The question was what biaxial strain in the (001) plane brings the in-plane stress of Hg4Se3S (P-43m) to -0.380 GPa, give or take 0.070 GPa. I searched for the answer with PET-MAD-S 1.6+D3(BJ) in UPET. Any run I do has to be at one of -2.4, -1.2, +1.2 and +2.4 %, as no other settings are possible.

At -2.4 %, the first result was -0.726 GPa. The value so far was too low. Since more stretching needs more tensile stress, I knew which side to go to, and the next run at -1.2 % gave -0.362 GPa. Close enough to the target, so I stopped here. Exactly -0.380 GPa should be reached near -1.26 %, interpolating between the results.